The aim is to find the strain along [001] under uniaxial stress at which the minimum direct gap of NaLaTi2O6 (P4/mmm) reaches 2.183 eV, within 0.020 eV. Calculations with PBE in GPAW 26.7.0 answer this. The crystal structures were relaxed beforehand with PBEsol. Calculations could be carried out at -1.5, 0, +1.5 and +3 % and at no other settings.

The starting point is 0 %. It gives 2.215 eV. The value is too high. A single run cannot show the trend, so we also run at +1.5 %. That gives 2.348 eV.

That step led away from the target. So the next setting is −1.5 %, in the opposite direction. The result is 2.174 eV. The run at −1.5 % gives 2.174 eV, which is close enough to 2.183 eV. This concludes the search. The exact target of 2.183 eV would lie at roughly −1.17 %, by interpolation between the runs.

The runs described above are summarised here in the order in which they were performed.

```json
[
  {"strain (%)": 0, "minimum direct gap (eV)": 2.215},
  {"strain (%)": 1.5, "minimum direct gap (eV)": 2.348},
  {"strain (%)": -1.5, "minimum direct gap (eV)": 2.174}
]
```